Target: a volume per atom of 12.626 Å³ (within 0.030 Å³) for Zr5HfN6 (P-6m2). The biaxial strain in the (10-10) plane is varied and each setting is calculated with PET-MAD-S 1.6 in UPET 0.3.1. Calculations are available only at 0, +1.2, +2.4 and +3.6 %.

Starting at 0 %, the run gives 11.941 Å³. The value so far is too low. Since stretching a crystal usually gives it more volume, the next run uses +1.2 %, which gives 12.162 Å³. The last two results, joined by a straight line, point to about +3.7 %. At +3.6 %, the nearest setting, the result is 12.621 Å³. The run at +3.6 % gives 12.621 Å³, which meets the target of 12.626 Å³.